**Which biaxial strain in the (001) plane brings W2Mo2TeSe7 (Pm) to the target density?**

Here we search for the biaxial strain in the (001) plane at which the density of W2Mo2TeSe7 (Pm) equals 9.02 g/cm³ to within 0.03 g/cm³, using PET-OMAD-S+D3(BJ) in UPET. The settings we can compute are limited to -2, -1, 0, +1 and +2 %.

To begin with, we calculate at −2 % and get 9.15 g/cm³. So far the result is too high. We know that stretching a crystal usually lowers its density, and that points the search toward 0 %. The run with 0 % gave 8.89 g/cm³. Following a straight line through the last two runs, the target falls at about −1.0 %. So the next run is at −1 %, the nearest available setting, giving 9.02 g/cm³. That falls within the tolerance, which finishes the search after three runs.